**Pressure as a handle on the volume per atom of Mg2Cd2TeS3 (Pmmm)**

In this exercise, the pressure is varied until the volume per atom of Mg2Cd2TeS3 (Pmmm) lies within 0.1 Å³ of 20.1 Å³. The volume per atom is calculated with AM05 in SIESTA. Runs can only be set up at the following settings: 0, 2, 4 and 8 GPa.

Starting at 0 GPa, the result is 21.1 Å³.
So far the result is too high, and it is known that pressure lowers the volume per atom. The search therefore continues with 4 GPa and obtains 20.1 Å³.
This result lies within the tolerance, and the search ends here.